To find the biaxial strain in the (100) plane that brings the minimum direct gap of TaPb2BiO6 (C2/m) to 2.101 eV (within 0.004 eV), I ran a series of PBEsol calculations with VASP 6.6.1. Only the following settings are available for the runs: -3, -2, -1 and 0 %.

Starting at -1 %, the run gives 2.090 eV. Too low, but a single run doesn't show the trend. A second run at 0 % gives 2.099 eV. That meets the target within the tolerance, and the search ends here.